## Matching a target electronic permittivity within a set of crystals that contain oxygen

Here we search for an electronic permittivity of 2.8, within 0.2, among 12 crystals that contain oxygen. Candidates are calculated one at a time with PBE in VASP. From earlier calculations we already know the band gap of every candidate. Here they are:

| candidate | structure | band gap (eV) |
|---|---|---|
| CaTiO3 | cubic perovskite | 1.86 |
| CaCu2O2 | I4_1/amd | 1.59 |
| MgTaNbO6 | P4_2nm | 2.46 |
| PbTiO3 | P4mm | 1.92 |
| SiO2 | C2 | 5.64 |
| Mg2ZnO3 | P-3m1 | 2.89 |
| ZrHfSiO6 | P3m1 | 2.48 |
| BaO2 | I4/mmm | 2.34 |
| CsLiSO4 | P6_3 | 5.42 |
| Li4SiO4 | Cmcm | 5.31 |
| SiO2 | Cc | 5.55 |
| Y2SO2 | P-3m1 | 3.00 |

To choose the next candidate, we use a trend seen in earlier results for crystals that contain oxygen: those with a larger band gap mostly have a lower electronic permittivity.

Starting with MgTaNbO6, we get an electronic permittivity of 5.5. We need a lower result, which points to a larger band gap. Li4SiO4, with 5.31 eV, gives 2.7. This lies within the tolerance of the target, so we have found our crystal.